Dependence of the volume per atom of TiNiSi2 (P4/mmm) on biaxial strain in the (001) plane

For TiNiSi2 (P4/mmm), the biaxial strain in the (001) plane was sought at which the volume per atom equalled 12.98 Å³ to within 0.04 Å³. The volume per atom was calculated with PET-OMat-S using UPET. No settings other than -3, -1.5, 0, +1.5 and +3 % could be used for the runs.

The first run, at +3 %, gave 13.18 Å³. The current value was too high, and because stretching a crystal usually gives it more volume, the search turned to the side this implied. At 0 % the result was 12.82 Å³.

From a linear estimate based on the last two runs, the target was expected at about +1.3 %. The next run, at +1.5 %, gave 13.00 Å³. This value satisfied the tolerance set for the target, and the search finished after three runs in total.